**Adjustment of thickness of a film with (11-20) faces to reach a prescribed electron affinity for Ca3Se2S (P-6m2)**

At which thickness of a film with (11-20) faces does the electron affinity of Ca3Se2S (P-6m2) come to 2.435 eV, within 0.020 eV? This is answered by HSE06@PBE calculations carried out in GPAW. All structures had been relaxed with PBE before the values were calculated. The settings available for runs are limited to 4.1, 6.1, 8.2 and 10.2 Å.

A first run is made at 6.1 Å, giving 2.286 eV. Too low. A second run at 8.2 Å is needed to establish the direction and gives 2.205 eV. Going the other way, a run at 4.1 Å gives 2.444 eV. This is within the tolerance, and the search ends.